For ZnCu2SiTe4 (I-42m), the biaxial strain in the (001) plane is varied until the density comes within 0.01 g/cm³ of 5.72 g/cm³. All runs use PBEsol in VASP. The choice of setting is limited to 0, +0.8, +1.6 and +2.4 %.

The first run, at 0 %, gives 5.83 g/cm³. A value that is too high calls for a change of setting. It is known that stretching a crystal usually lowers its density. This points to +1.6 %. With +1.6 %, the value is 5.75 g/cm³.

The next setting comes from a straight line through the last two runs, which gives about +2.20 %. The nearest available choice is +2.4 %. The run there gives 5.72 g/cm³. The search ends here, after three runs. The result is within the tolerance.